## Finding the pressure that gives Al6AsP5 (P3m1) a set lattice parameter c

The task: find the pressure that gives Al6AsP5 (P3m1) a lattice parameter c of 18.99 Å, within 0.01 Å. We calculate with GFN1-xTB in tblite. Our data set gives results at 0, 1, 2 and 3 GPa only.

Run one uses 0 GPa and yields 19.25 Å.

Here pressure usually shortens the lattice parameters. Our result is too high, so 2 GPa is the sensible next step. It yields 19.07 Å.

The linear estimate from the last two runs is about 2.9 GPa. The nearest setting we can use is 3 GPa. The result is 19.00 Å.

At 3 GPa we get 19.00 Å. That meets the target, after three runs in total.

Read the table from top to bottom to follow the runs as they happened.

| pressure (GPa) | c (Å) |
|---|---|
| 0 | 19.25 |
| 2 | 19.07 |
| 3 | 19.00 |